The aim of this search is to find the share of Ga replaced by Al at which the formation energy of Ga5Sb2As3 (R3m) reaches -0.290 eV/atom, within 0.004 eV/atom. Each run is a PBE calculation in CP2K. No run can be made at settings other than 0, 40, 60, 80 and 100 %.

The first run, at 0 %, gives -0.246 eV/atom.

The first run used the setting at one end of the available range, and its result was too high. Only settings on one side of it remain, so the next run uses 60 %, which gives -0.289 eV/atom. This value matches -0.290 eV/atom within the tolerance, which ends the search.